This search looks for the pressure that brings the Drude plasma energy of ZrB2 (P6/mmm) to 4.49 eV, within 0.01 eV, using PBEsol in the unnamed plane-wave code. Runs are possible only at 0, 2.5, 5 and 10 GPa.

Run one is at 0 GPa and gives 4.46 eV. The first run used an extreme setting and gave a value that is too low, so only settings on one side remain. Next is 5 GPa, which gives 4.53 eV. Drawing a straight line through the last two results puts the target near 2.1 GPa. Next run at 2.5 GPa, the nearest available, gives 4.49 eV. The search ends with this run, as the result lies within the tolerance.

Runs described so far, listed in the order made:

```json
[
  {"pressure (GPa)": 0, "Drude plasma energy (eV)": 4.46},
  {"pressure (GPa)": 5, "Drude plasma energy (eV)": 4.53},
  {"pressure (GPa)": 2.5, "Drude plasma energy (eV)": 4.49}
]
```